For CoNiTe2 (P-3m1), the share of Te replaced by Sb that gives a lattice parameter c of 5.2964 Å, within 0.0008 Å, is sought with SevenNet-0 calculations in SevenNet. Available settings for runs: 0, 5.56, 8.33 and 16.67 %, and none in between.

The search starts at 16.67 % and gets 5.2806 Å. The first run sat at the edge of the settings and fell short. Only one side is left to try. 5.56 % comes next and yields 5.2903 Å. Not far enough yet. Continuing to 0 % gives 5.2966 Å. That meets the target of 5.2964 Å within tolerance. The search stops here, after three runs.

The runs above, in sequence:

```
share replaced (%)	c (Å)
16.67	5.2806
5.56	5.2903
0	5.2966
```